### Finding the right biaxial strain in the (001) plane for a chosen mean nearest-neighbour distance in GaAs (zinc blende)

At which biaxial strain in the (001) plane does the mean nearest-neighbour distance of GaAs (zinc blende) reach 2.480 Å, within 0.002 Å? Calculations with PBE in VASP can answer this. Runs were possible at a fixed set of settings only. These were -2, -1, 0, +1 and +2 %.

We start at 0 %. The result is 2.489 Å. The search tries -2 % next and gets 2.470 Å. The reason for this choice is simple. The value was too high, and stretching a crystal usually moves its atoms apart.

Fitting a straight line to the last two runs gives about -0.9 %. So the next run is at -1 %. It gives 2.479 Å. That meets the target of 2.480 Å, so the search is over.